MoS2 (P6_3/mmc): setting the mean nearest-neighbour distance by strain along [1-100] under uniaxial stress

The task is to find the strain along [1-100] under uniaxial stress at which the mean nearest-neighbour distance of MoS2 (P6_3/mmc) reaches 2.4110 Å, within 0.0010 Å. We answer this with vdW-DF-cx calculations in SIESTA 5.4.2. The available settings are -3, -2, -1 and 0 %. Nothing in between can be computed.

The first setting is -2 %, which gives 2.3957 Å. It helps to remember that stretching a crystal usually moves its atoms apart. Our value is too low, so -1 % is the next setting on the right side, and it gives 2.4036 Å. Fitting a straight line to the last two points gives about -0.1 %. The closest setting we can use is 0 %, with a result of 2.4113 Å. This is within the tolerance of the target, so the search stops here.